The aim is a formation energy of −0.4306 eV/atom (within 0.1000 eV/atom) among 11 crystals of three elements. PBE calculations in Quantum ESPRESSO 7.5 treat one candidate at a time. From earlier calculations, the mean nearest-neighbour distance of every candidate is already known and is given in the following table.

```
candidate,mean nearest-neighbour distance (Å)
Ti3Mo5N8 (Pmm2),2.148
BaBiO3 (C2/m),2.289
Fe2Co3Ni5 (P4/mmm),2.452
RbCuTe (P4/nmm),3.028
Ti2GeO6 (C2),1.784
Zr3GeO8 (Amm2),1.970
HfTiO4 (P4/mmm),2.134
La4Se3S (Pm-3m),3.027
CuAuSn (I4/mmm),2.715
TiNbCu2 (Pmm2),2.697
Ba2SnS4 (Ama2),2.606
```

The choice of candidates relies on a trend from earlier results for crystals of three elements: a larger mean nearest-neighbour distance mostly goes with a higher formation energy.

For Ba2SnS4, the first candidate, the calculated formation energy is −1.4552 eV/atom.

Next is La4Se3S, whose mean nearest-neighbour distance of 3.027 Å is larger. Its result is −2.0157 eV/atom.

The result for La4Se3S moved away from the target, against the rule of thumb, so mean nearest-neighbour distance is not the only factor. The search continues. A larger mean nearest-neighbour distance is needed, and RbCuTe (3.028 Å) is calculated next, returning −0.4712 eV/atom.

This identifies the crystal sought, which concludes the search.